On the biaxial strain in the (010) plane needed for a given volume per atom in Al2Ga2InP5 (Imm2)

At which biaxial strain in the (010) plane does the volume per atom of Al2Ga2InP5 (Imm2) reach 21.20 Å³, within 0.05 Å³? Calculations with PET-OMat-S in UPET answer this. Runs could be performed at -3.6, -2.4, -1.2 and 0 % and at no other settings.

A first calculation at −3.6 % gives 20.85 Å³. The value so far was too low. Since stretching a crystal usually gives it more volume, the next run moved to −1.2 %, which gave 21.54 Å³. Drawing a straight line through the last two results puts the target near −2.4 %, so the next run is at −2.4 %, the closest setting available. It gives 21.19 Å³. Since this is within the tolerance of the target value, the search was complete after three runs.